We sought the share of Ca replaced by Ag at which the bulk modulus of Ca (fcc) reaches 120 GPa to within 5 GPa, using PBEsol calculations in Quantum ESPRESSO. Runs are available at 0, 25, 50, 75 and 100 % and at no other settings.

An initial calculation at 25 % returned 25 GPa. The result lies below the target. To establish the trend, a second point was calculated at 75 %, giving 68 GPa. The change was in the correct direction but insufficient, and we therefore proceeded to 100 %, which yielded 120 GPa. The result is within the tolerance, and no further runs were needed. In total the search took three runs.